At which biaxial strain in the (001) plane does the volume per atom of BaSrZrSnO6 (F-43m) reach 14.49 Å³, within 0.03 Å³? We answer this with MACE-MPA-0 calculations in MACE 0.3.16. Our calculations admit no settings other than -0.8, 0, +0.8 and +1.6 %.

We start the search at +0.8 %, which gives 14.80 Å³. The value so far is too high. Since stretching a crystal usually gives it more volume, the next run moves to 0 %, which gives 14.64 Å³. Drawing a straight line through the last two results, we expect the target at about -0.75 %. The nearest setting we can use is -0.8 %, which yields 14.47 Å³. The value falls within the tolerance, which concludes the search.